The aim is to find the strain along [001] under uniaxial stress at which ReMoS4 (C2/m) has a transverse strain of -0.324 %, within 0.040 %. Each run is a PBE+D3(BJ) calculation in VASP. Runs are possible at -2, -1, +1 and +2 % only.

The search begins at +1 %, which gives -0.191 %. Value too high. The correction follows from the fact that a crystal that is stretched in one direction usually shrinks across it, so +2 % is run next and gives -0.345 %. This is within the tolerance, and the search ends after two runs. By interpolation, the setting for exactly -0.324 % is about +1.86 %.